Tuning the electron mean free path at 300 K of ZrB2 (P6/mmm) by biaxial strain in the (10-10) plane

The question is which biaxial strain in the (10-10) plane brings the electron mean free path at 300 K of ZrB2 (P6/mmm) to 47.7 nm, within 0.3 nm. It is answered with PBEsol in the unnamed code. The data set covers -1, -0.5, 0, +0.5 and +1 % and no other settings.

The first run, at 0 %, gives 50.8 nm. Too high. A single run gives no direction, so we try -0.5 %. The result is 52.4 nm. A linear estimate places the target at about +0.97 %. So the next run is at +1 %, which gives 47.8 nm. This matches the target of 47.7 nm within the tolerance. The search stops after three runs.